Tuning the mean nearest-neighbour distance of P (R-3m) through the biaxial strain in the (0001) plane

The question is at which biaxial strain in the (0001) plane the mean nearest-neighbour distance of P (R-3m) reaches 2.2833 Å, to within 0.0020 Å. Calculations with VASP 6.6.1 at the r2SCAN+rVV10 level are used to answer it. Calculations are, however, available only at -3, -2, -1 and 0 %, so the answer must be drawn from these settings alone.

The calculation at 0 % returns 2.2945 Å. Because stretching a crystal usually moves its atoms apart, a value that is too high indicates which side of the range to explore. The next run, at -2 %, yields 2.2725 Å. Taking the last two results to lie on a straight line gives an estimate of about -1.0 %, and the run is made at the nearest available setting, -1 %. It gives 2.2833 Å. As this is within the tolerance of the target, the search is complete, having required three runs in all.

The runs described above are listed in the table below, in the order in which they were carried out.

| strain (%) | mean nearest-neighbour distance (Å) |
|---|---|
| 0 | 2.2945 |
| -2 | 2.2725 |
| -1 | 2.2833 |